Among 12 crystals of four elements, one with an effective electron mass of 0.65 mₑ, within 0.06 mₑ, was sought. Candidates were calculated one after another with r2SCAN+D3(BJ), using the unnamed code. The geometries used here came from an earlier relaxation with r2SCAN.

The minimum direct gap of each candidate, known from earlier calculations, was as follows.

| candidate | minimum direct gap (eV) |
|---|---|
| LaMg2TaO6 (C2/m) | 3.77 |
| La3Ti2N3O4 (I-4m2) | 1.39 |
| Y2ScAg3O6 (C2/m) | 2.79 |
| Al2Cd3SnO8 (Cm) | 1.52 |
| KScZr2O6 (Amm2) | 4.23 |
| Mg2Zn3CdO6 (Cm) | 1.62 |
| NbIn2SbO8 (Cm) | 2.79 |
| YAl2InO6 (Cm) | 3.45 |
| KScTi2O6 (Amm2) | 3.48 |
| GaAuSiSe4 (I-4) | 1.58 |
| La3Si2N3O4 (I-4m2) | 2.17 |
| Ca2AuBrO2 (R-3m) | 3.25 |

For crystals of four elements, earlier results indicated that the effective electron mass was mostly larger where the minimum direct gap was larger. This rule guided the search.

1. The calculation for La3Ti2N3O4, the starting candidate, gave 0.49 mₑ.
2. Since the value fell short of the target, the next candidate was GaAuSiSe4, with a larger minimum direct gap of 1.58 eV. Its result was 0.17 mₑ.
3. Contrary to the rule of thumb, GaAuSiSe4 gave a value further from the target. The minimum direct gap alone did not decide the outcome. To raise the value, La3Si2N3O4 was calculated next, its minimum direct gap being 2.17 eV and thus larger. The result was 0.51 mₑ.
4. The value lay below the target, so Y2ScAg3O6, with a larger minimum direct gap (2.79 eV), followed. It gave 0.61 mₑ.

This crystal matched the target of 0.65 mₑ, and the search was ended after four runs.